Our goal is an electron affinity of 4.101 eV, within 0.050 eV, and the candidates are 10 films with (11-20) faces. Each is calculated separately with LDA using GPAW 26.7.0. It should be kept in mind that the geometries come from a prior relaxation with PBE. Earlier calculations give the band gap of each candidate, and these values are listed in the table below.

| candidate | crystal structure | film | band gap (eV) |
|---|---|---|---|
| CdHgS2(11-20) | – | 8 Å, S at the surface | 1.042 |
| Si3GeSn2C4(11-20) | P3m1 | 3.4 Å | 0.829 |
| SiGe4Sn(11-20) | P3m1 | 8.3 Å, H-capped | 0.834 |
| GaAlP2(11-20) | P3m1 | 9.7 Å | 1.604 |
| B3SbP2(11-20) | P3m1 | 6.8 Å | 0.240 |
| Mg2PBr(11-20) | R3m | 16.9 Å | 0.651 |
| Cd2AsCl(11-20) | P3m1 | 9.0 Å | 0.647 |
| SrPbF4(11-20) | R-3m | 8.4 Å | 4.736 |
| GaInSbP(11-20) | R3m | 6.4 Å | 0.209 |
| ZnCd2Te3(11-20) | P3m1 | 4.6 Å | 2.123 |

Among films with (11-20) faces, a larger band gap has mostly gone together with a smaller electron affinity in earlier results, and the search uses this to decide which candidate to try.

For the first candidate, B3SbP2(11-20), the electron affinity is found to be 4.859 eV.

Because the last value is too high, the next candidate should have a larger band gap. GaAlP2(11-20), at 1.604 eV, is chosen and yields 4.195 eV.

A linear estimate from the last two results places the target at a band gap of roughly 1.797 eV. Among those left, ZnCd2Te3(11-20), with 2.123 eV, is nearest, and its result is 3.492 eV.

The results gathered so far, read alongside the rule that steered the search, point to a band gap somewhere between 1.604 eV and 2.123 eV for the crystal we are looking for. None of the remaining candidates lies in that range, so the search stops here. Of all the crystals computed, GaAlP2(11-20) came nearest, at 4.195 eV.